**On finding a specified minimum direct gap among crystals of four elements**

One of 12 crystals of four elements is to be identified whose minimum direct gap comes to 5.39 eV, within 0.10 eV. The candidates are calculated in turn with HISS in the unnamed plane-wave code. From earlier calculations, the mean nearest-neighbour distance of the candidates is as follows.

```
candidate,structure,mean nearest-neighbour distance (Å)
Lu2TaN3O,Immm,2.030
AlGa2Au3O6,C2/m,1.971
MgGaInSe4,R3m,2.503
Ti2SiGeO8,I-4m2,1.712
Mg2AlAgSe4,I-42m,2.467
MgGaInO4,R3m,1.972
Al2GaIn2N5,R3m,1.934
Sc2Al2InN5,C2/m,2.083
Al2GaIn2As5,R3m,2.478
La2TaN3O,Immm,2.137
Zn2AlAgTe4,I-42m,2.646
ScZnCuSe3,Cm,2.464
```

Within crystals of four elements, those with a larger mean nearest-neighbour distance have in earlier results mostly shown a smaller minimum direct gap. The next candidate is chosen with this in mind.

For La2TaN3O, the first candidate, the calculation gives 1.80 eV. Too low a result calls for a smaller mean nearest-neighbour distance. The candidate Ti2SiGeO8, at 1.712 Å, gives 5.35 eV. With this result the search among the crystals is complete, after two runs.